Which of 9 crystals that contain germanium gives an effective electron mass of 0.65 mₑ? We accept results within 0.02 mₑ. Calculations use PBEsol in GPAW, one candidate at a time.

For each candidate, the minimum direct gap is known from earlier calculations. The table lists these values.

```
candidate  structure  minimum direct gap (eV)
Ge3Te2S           Cm                    0.433
SiGe          P2_1/m                    0.543
HfSi2GeO8       P3m1                    4.106
TaAlGe2O6      Fm-3m                    1.997
HfSiGeO6          P2                    4.594
BaGeO3      P6_3/mmc                    3.584
ZnGeP2         I-42d                    1.245
SiGeSn2O8        I-4                    1.632
Cs2GeSe3        C2/m                    1.725
```

The choice is guided by earlier results for crystals that contain germanium. They show that a larger minimum direct gap mostly comes with a larger effective electron mass. Candidate 1 is SiGeSn2O8. It gives 0.21 mₑ. Too low. We move to a larger minimum direct gap and try HfSi2GeO8 (4.106 eV). The result is 0.64 mₑ. The result is close enough to the target. So this crystal is the one we wanted.